Tuning the minimum direct gap of FeC5O5 (C2/c) by pressure

At which pressure does the minimum direct gap of FeC5O5 (C2/c) reach 3.395 eV, within 0.010 eV? Calculations with LDA in GPAW 26.7.0 answer this. The geometries used here were relaxed with r2SCAN+D3(BJ) first. Calculations can be done for 0, 1.5, 3 and 6 GPa and for no other setting.

A run at 0 GPa comes first. It gives 3.597 eV. The first run at an extreme setting gave a value that was too high. This leaves settings on one side only. We therefore try 1.5 GPa. The result is 3.508 eV. A straight line through the two latest points suggests 3.4 GPa. Running at 3 GPa, as close as the settings allow, gives 3.457 eV. A straight line through the last two runs reaches the target at about 4.8 GPa. The nearest available setting is 6 GPa. It gives 3.388 eV. The result lies within the tolerance. No further runs are needed.